Calculations with MACE-MPA-0 in MACE were used to determine the biaxial strain in the (001) plane for which BaSrZr2O6 (Cmcm) reaches a volume per atom of 15.172 Å³, within 0.030 Å³. Calculations are available only at -1.6, -0.8, 0, +0.8 and +1.6 %, so the answer is limited to these settings.

Starting at 0 %, we obtain 14.923 Å³.

So far the result is too low. Because stretching a crystal usually gives it more volume, the search continued with +1.6 % and obtained 15.242 Å³.

Since the results at 0 % and +1.6 % bracket the target, the next run was at +0.8 %, in between. It gives 15.079 Å³.

Between the neighbouring settings +0.8 % and +1.6 % the result crosses the target of 15.172 Å³, but neither lies within the tolerance, so no available setting fits. Of the two, +1.6 % comes closest with 15.242 Å³, and a linear estimate puts the target at about +1.26 %.